Which thickness of a film with (111) faces gives Al3Co (Cu3Au type) a density of states near the Fermi level of 0.45 states/eV per atom? We accept results within 0.01 states/eV per atom. The calculations use Quantum ESPRESSO with PBEsol. We can only run the calculation at 6.5, 8.7, 10.9 and 13 Å. No other settings are available.

At 10.9 Å, the first run gives 0.48 states/eV per atom. We are above the target. To find the direction, we also run at 8.7 Å. This gives 0.56 states/eV per atom.

That step made things worse. We go the other way, to 13 Å, which gives 0.45 states/eV per atom. The result lies within the tolerance of the target value. We stop.